**Among titanium vacancies: which crystal has the defect formation energy we need**

We have 11 titanium vacancies to choose from. We want one with a defect formation energy of 9.082 eV, give or take 0.400 eV. Each candidate is calculated in turn with PBEsol in Quantum ESPRESSO.

First, the outward shift of the neighbours of every candidate. Earlier calculations give these values:

```
candidate  crystal structure                                              defect  mean outward shift of neighbours (Å)
Ti3WO8                  Cmmm          Ti vacancy (site 1 of 2), cell of 23 atoms                                  0.12
Ti5CN4                  C2/m  Ti vacancy (next to 1 C and 5 N), cell of 29 atoms                                  0.07
ZrTiC2                  R-3m                        Ti vacancy, cell of 27 atoms                                  0.11
Ti                    P6/mmm         Ti vacancy (14-fold site), cell of 35 atoms                                  0.01
TiRuO4               P-42_1m                        Ti vacancy, cell of 23 atoms                                  0.14
ZrTi5N6                P-3m1          Ti vacancy (site 1 of 3), cell of 47 atoms                                  0.08
Ti2CO                   R-3m                        Ti vacancy, cell of 27 atoms                                  0.08
Ti6CN5                  P2/m          Ti vacancy (site 3 of 4), cell of 23 atoms                                  0.06
BaSrTi2O6                 Cm          Ti vacancy (site 2 of 2), cell of 29 atoms                                  0.12
BaTi2PbO6               P4mm                        Ti vacancy, cell of 29 atoms                                  0.24
TiB2                  P6/mmm                        Ti vacancy, cell of 23 atoms                                  0.00
```

Earlier results for titanium vacancies show that those with a larger outward shift of the neighbours mostly have a higher defect formation energy. We use this to guide the choice.

First candidate: the Ti vacancy in Ti2CO. Its defect formation energy is 3.441 eV. Too low. The next candidate should have a larger outward shift of the neighbours. We choose the Ti vacancy in TiRuO4, whose outward shift of the neighbours is 0.14 Å, and get 9.453 eV. It meets the target within the tolerance. We have found our crystal.